One by one, 10 sheets that contain hafnium are calculated with PBE in GPAW, with the goal of finding an ionisation energy of 6.036 eV within 0.030 eV.

Each candidate's mean nearest-neighbour distance is known from earlier calculations. These values are shown below.

| candidate | mean nearest-neighbour distance (Å) |
|---|---|
| ZrHf3Se6S2 | 2.634 |
| ZrHf2S6 | 2.559 |
| Zr3HfS8 | 2.562 |
| ZrHfSeS3 | 2.580 |
| Hf2TiSeS5 | 2.504 |
| ZrHf2TeSe5 | 2.704 |
| ZrHf3Se8 | 2.688 |
| Hf4SeS7 | 2.564 |
| ZrHf2TiS8 | 2.510 |
| HfSnS4 | 2.565 |

Earlier results give a useful pointer here: among sheets that contain hafnium, those with a larger mean nearest-neighbour distance tend, in most cases, to have a lower ionisation energy.

The search starts with HfSnS4, whose ionisation energy is found to be 6.610 eV. This is too high, so a crystal with a larger mean nearest-neighbour distance is chosen next: ZrHf3Se6S2, with a mean nearest-neighbour distance of 2.634 Å. It gives 5.710 eV. This is too low, so a crystal with a smaller mean nearest-neighbour distance is chosen next: ZrHfSeS3, with a mean nearest-neighbour distance of 2.580 Å. It gives 6.142 eV. After three runs, the search closes without finding the crystal it was looking for. Judging from the results and the guiding rule, that crystal should have a mean nearest-neighbour distance somewhere between 2.580 Å and 2.634 Å, yet no remaining candidate lies in this interval. The nearest value obtained was 6.142 eV, for ZrHfSeS3.